Setting the Fermi velocity of MoC (WC type) through the shear strain between [0001] and [11-20]

At which shear strain between [0001] and [11-20] does the Fermi velocity of MoC (WC type) reach 5.780 ×10⁵ m/s, within 0.005 ×10⁵ m/s? We answer this with r2SCAN calculations in the unnamed code. The available settings are 0, +1.8, +3.6 and +5.4 %. No other settings can be run.

We start at 0 %. The result is 5.822 ×10⁵ m/s.

The first run was at an end of the available range, and the result came out too high. This leaves settings on one side only. The next choice is +1.8 %, which gives 5.813 ×10⁵ m/s.

The step helped but was not enough. A run further on, at +3.6 %, gives 5.782 ×10⁵ m/s.

This lies within the tolerance. The search stops here, after three runs.